I sought, among 13 sheets that contain zirconium, a crystal with a minimum direct gap of 1.477 eV within 0.050 eV. The minimum direct gap was computed with LDA in CP2K, one candidate at a time.

The table below gives the mean nearest-neighbour distance for each candidate, as obtained in earlier calculations.

| candidate | form | mean nearest-neighbour distance (Å) |
|---|---|---|
| Zr3Se2S4 | single layer | 2.546 |
| ZrCl2 | single layer | 2.572 |
| ZrS3 | 2 layers | 2.321 |
| ZrS2 | turned 180°, S over a deeper S | 2.528 |
| ZrTiSn2S8 | 2 layers | 2.439 |
| ZrAsBr | parallel, As over As | 2.654 |
| ZrSe2 | single layer | 2.656 |
| ZrBr2 | single layer | 2.712 |
| Zr2Se3S | 2 layers | 2.589 |
| Zr3Se4S2 | single layer | 2.580 |
| ZrNCl | 3 layers | 2.306 |
| ZrBrN | 2 layers | 2.318 |
| ZrTiSn2Se8 | single layer | 2.579 |

My choice is guided by earlier results for sheets that contain zirconium, in which those with a larger mean nearest-neighbour distance mostly show a smaller minimum direct gap.

1. A first calculation, for ZrBr2, gives 0.588 eV.
2. Since the value falls short of the target, the next candidate should have a smaller mean nearest-neighbour distance. I chose ZrS2 (2.528 Å) and obtained 1.483 eV.

With this, I have found the crystal sought. The search took two runs.